Screening of crystals of two elements for a target Young's modulus

Among 11 crystals of two elements, the aim was to find one with a Young's modulus of 285.25 GPa, within 10.00 GPa. Each candidate was calculated separately with optB88-vdW in CP2K.

Earlier calculations had given the volume per atom for each candidate, as shown in the following table.

```
candidate    structure  volume per atom (Å³)
PtP2              Pa-3                 16.14
BP            wurtzite                 11.83
SiGe              Pmm2                 22.09
MoP            WC type                 14.74
NbC          rock salt                 11.45
GeS          rock salt                 20.91
AlAs       zinc blende                 23.52
LaS          rock salt                 25.64
AlRu         CsCl type                 13.56
ZrZn         CsCl type                 18.73
NiSi2         fluorite                 13.63
```

The choice was guided by earlier results for crystals of two elements, in which a larger volume per atom was mostly found together with a lower Young's modulus.

The first candidate was AlAs, with a calculated Young's modulus of 103.71 GPa. To bring the value up, a candidate with a smaller volume per atom was needed. The choice was PtP2, at 16.14 Å³, and its result was 287.86 GPa. PtP2 met the target with 287.86 GPa, after two runs.